**Screening of crystals that contain selenium for a chosen density**

Which of 12 crystals that contain selenium reaches a density of 5.6 g/cm³? A deviation of up to 0.1 g/cm³ is accepted. The candidates are calculated one after the other, using PBE in VASP 6.6.1. For each candidate, the mean atomic mass is already known. It is given below.

```
candidate           mean atomic mass (u)
WSeO6 (P4mm)                        44.9
Mg4TeSeS2 (R3m)                     46.0
Zn3CdSe4 (R3m)                      78.1
SnSe2 (P6_222)                      92.2
InAgSe2 (P4/mmm)                    95.2
Cd3Se2S (P3m1)                      87.9
Sc2GeSe4 (I-4m2)                    68.3
MgSnSeS (R3m)                       63.5
CaZnSe2 (P3m1)                      65.8
CsW2Se6 (Fd-3m)                    108.3
GeSeS (I2_12_12_1)                  61.2
SnPb4Te4Se (Imm2)                  153.7
```

Earlier results cover crystals that contain selenium. Within this group, the density is mostly higher when the mean atomic mass is higher. This trend guides the next choice.

Sc2GeSe4 is calculated first. It gives 4.8 g/cm³. The result falls short. The search moves to a higher mean atomic mass. The candidate is Cd3Se2S, at 87.9 u. The result is 5.1 g/cm³. A linear estimate from the last two results gives a mean atomic mass of about 120.6 u. The closest remaining candidate is CsW2Se6, with 108.3 u. Its result is 5.5 g/cm³. Its value meets the target of 5.6 g/cm³ within the tolerance. The search stops with this crystal.